Problem: which of the 9 crystals of space group P4/mmm that contain selenium has an elastic constant C12 of 51.7 GPa, to within 2.0 GPa? The elastic constant C12 is calculated with PET-OMat-S in UPET 0.3.1, one candidate at a time. The candidates and their formation energies, as found in earlier calculations, are given in the table.

```
candidate   formation energy (eV/atom)
ScAgSe2                        -0.9516
K3BaSe2I                       -1.3578
AlSnAsSe                       -0.2148
AlPbAsSe                       -0.1580
ZnSnSeS                        -0.3628
AlGeAsSe                       -0.1934
GePb3Se4                       -0.4407
Na4SrSe2I2                     -1.2876
K3BaSe2Br                      -1.4780
```

Earlier results suggest that, for crystals of space group P4/mmm that contain selenium, a higher formation energy usually comes with a higher elastic constant C12, so we choose accordingly.

First, K3BaSe2I: 9.5 GPa. The result is too low, so a crystal with a higher formation energy comes next: AlSnAsSe, with a formation energy of -0.2148 eV/atom. It gives 47.5 GPa. The value is too low. Moving to a higher formation energy, AlPbAsSe (-0.1580 eV/atom) gives 50.0 GPa. This is the crystal we were looking for, so the search ends here.